We ask at which strain along [010] under uniaxial stress the mean nearest-neighbour distance of SrZrO3 (Pnma) reaches 2.1689 Å, within 0.0010 Å. We answer this with rigid-ion Morse calculations in LAMMPS. Calculations are available only at -3, -2, -1 and 0 %.

At 0 %, the first calculation yields 2.1953 Å. The result to date is too high. The next step follows from the fact that stretching a crystal usually moves its atoms apart. Setting -2 % gives 2.1772 Å. A linear estimate from the last two runs points to about -2.9 %. We run the closest available setting, -3 %. This yields 2.1687 Å. This agrees with the target within the tolerance, and the search ends.